Among 15 crystals that contain nitrogen, we seek one whose Fermi velocity is 7.9 ×10⁵ m/s, to within 0.2 ×10⁵ m/s. Runs in SIESTA with RPBE give the Fermi velocity candidate by candidate. Earlier calculations supply the mean nearest-neighbour distances listed here for all candidates.

| candidate | mean nearest-neighbour distance (Å) |
|---|---|
| TiWN (P3m1) | 2.1098 |
| HfNbCN (R3m) | 2.2602 |
| VWN2 (Imm2) | 2.1358 |
| HfN (NiAs type) | 2.3228 |
| AlWN2 (Pmm2) | 2.1437 |
| VN (rock salt) | 2.0762 |
| TiN (rock salt) | 2.1383 |
| TiNbN2 (P4/mmm) | 2.1862 |
| Zr2CN (R-3m) | 2.3357 |
| ZrN (rock salt) | 2.3121 |
| HfN (wurtzite) | 2.1372 |
| HfTiCN (P4/mmm) | 2.2199 |
| VMoN2 (Imm2) | 2.1357 |
| CaN2 (I4/mmm) | 1.6500 |
| CdGeN2 (P3m1) | 1.9796 |

The choice follows a trend seen in earlier results for crystals that contain nitrogen. Those with a larger mean nearest-neighbour distance mostly have a higher Fermi velocity. We start with CaN2. Its Fermi velocity comes out as 5.0 ×10⁵ m/s. The result stays under the target. The next candidate, VN, has a larger mean nearest-neighbour distance (2.0762 Å) and gives 4.1 ×10⁵ m/s. The result for VN breaks the expected trend and moves away from the target, so more than the mean nearest-neighbour distance counts. Since the value is too low, we choose Zr2CN, whose mean nearest-neighbour distance is larger at 2.3357 Å. Its result is 8.0 ×10⁵ m/s. The result matches the target of 7.9 ×10⁵ m/s within the tolerance. This is the crystal the search looks for.